Which of 12 films with (100) faces has a minimum direct gap of 1.0 eV, within 0.1 eV? We calculate the minimum direct gap candidate by candidate with PBE in the unnamed code. Before the search starts, we list the mean nearest-neighbour distance of each candidate from earlier calculations.

```
candidate	crystal structure	film	mean nearest-neighbour distance (Å)
CdSO4(100)	Pmn2_1	6.6 Å	1.62
YSc4N5(100)	C2/m	14.1 Å	2.16
LiSiNO(100)	Pca2_1	5.2 Å	1.69
GaAlAs2(100)	Pmn2_1	12.2 Å	2.47
Al4GaP5(100)	Imm2	3.9 Å	2.30
BAsO4(100)	I-4	6.9 Å	1.50
SnSiO4(100)	P-42_1m	6.8 Å	1.75
ZrO2(100)	P4_2/nmc	9.1 Å	2.06
Y2ScInN4(100)	I4/mmm	4.8 Å	2.23
Ta2O5(100)	Cmmm	9.7 Å	1.93
BaZrO3(100)	I4/mcm	6.0 Å	2.13
Ga2InAs3(100)	Imm2	6.1 Å	2.51
```

Among films with (100) faces, a larger mean nearest-neighbour distance has mostly gone together with a smaller minimum direct gap in earlier results, and the search makes use of this.

We start with BaZrO3(100). The calculation gives 3.6 eV. To lower the result, we pick GaAlAs2(100), whose mean nearest-neighbour distance is larger at 2.47 Å. The calculation gives 1.0 eV. The result lies within the tolerance. We take this crystal as the answer and end the search.